The aim is to find which of 10 crystals that contain barium has a mean nearest-neighbour distance of 2.1809 Å, within 0.0200 Å, calculating one candidate at a time with SevenNet-0 in SevenNet 0.13.0.

The mean atomic mass is already known for each candidate and is listed below.

| candidate | mean atomic mass (u) |
|---|---|
| BaAl2SnO6 (R32) | 40.6 |
| Ba2CaWO6 (I4/m) | 59.5 |
| BaZnO2 (Cmcm) | 58.7 |
| BaSrScNbO6 (R3) | 45.9 |
| Ba2SrTi3O9 (Cmmm) | 43.3 |
| Ba2Au3Sb3O8 (R32) | 84.9 |
| Ba2ZrPbO6 (P4/mmm) | 66.9 |
| KBaH3 (cubic perovskite) | 35.9 |
| BaCuRuAs2 (I-4m2) | 90.4 |
| BaNi2As2 (I4/mmm) | 80.9 |

The choice of candidates draws on earlier results for crystals that contain barium, in which those with a higher mean atomic mass mostly show a larger mean nearest-neighbour distance. The first candidate is BaAl2SnO6, with a mean nearest-neighbour distance of 2.0157 Å. Too low. Next is BaZnO2, whose mean atomic mass of 58.7 u is higher, with a result of 2.2121 Å. Since the result is too high, BaSrScNbO6 is chosen next for its lower mean atomic mass of 45.9 u, and it gives 2.1720 Å. The search is complete after three runs, since this crystal meets the target.